The aim is to find the biaxial strain in the (001) plane at which Ta3Au (Pm-3n) has a mean nearest-neighbour distance of 2.6818 Å, to within 0.0010 Å. I use PET-OMat-S in UPET. Runs are available at -0.75, 0, +0.75 and +1.5 % and at no other settings.

My first run is at 0 %. It gives 2.6945 Å. Result so far: too high. It is known that stretching a crystal usually moves its atoms apart, which points to -0.75 %. That run gives 2.6813 Å. The value is close enough to 2.6818 Å, so I end the search after two runs.